The strain along [100] under uniaxial stress at which the volume per atom of Mg2Zn3O5 (Imm2) reaches 11.84 Å³, within 0.01 Å³, is sought by calculations with rigid-ion Morse in LAMMPS. Runs are possible only at the following settings: -4.5, -3, -1.5 and 0 %.

The initial calculation is performed at -3 % and yields 11.73 Å³.

Because stretching a crystal usually gives it more volume, and the value so far is too low, the search was moved to 0 %. A value of 11.84 Å³ was found.

The tolerance is met, and the search is concluded after two runs.